### Searching among crystals that contain fluorine for a given longitudinal speed of sound

Among 12 crystals that contain fluorine, we look for one whose longitudinal speed of sound is 3.1 km/s, allowing 0.1 km/s. Each candidate's longitudinal speed of sound is calculated in turn using SevenNet-0 in SevenNet.

Earlier calculations provide the volume per atom for each of the candidates, which we collect in the table below.

```
candidate                  volume per atom (Å³)
MgMn2F6 (P-3m1)                            11.5
RbHgF3 (cubic perovskite)                  19.9
KPdF3 (cubic perovskite)                   16.0
Sr2NF (R-3m)                               19.4
RbNiF3 (cubic perovskite)                  14.2
LiScF4 (R-3m)                              11.5
MgIn2N2F2 (F-43m)                          15.0
RbCdF3 (cubic perovskite)                  18.3
Li4FeF7 (F-43m)                            12.6
CaF2 (fluorite)                            14.0
RbZnF3 (cubic perovskite)                  14.7
CsTlF3 (cubic perovskite)                  22.1
```

Within crystals that contain fluorine, those with a larger volume per atom have in earlier results mostly shown a lower longitudinal speed of sound, so the volume per atom serves as a guide when choosing among the candidates.

For the first candidate, MgIn2N2F2, the calculation gives 4.7 km/s.

That is too high, so the next candidate should have a larger volume per atom: CsTlF3, with 22.1 Å³, which gives 3.2 km/s.

This is the crystal we were looking for, so the search ends here after two runs.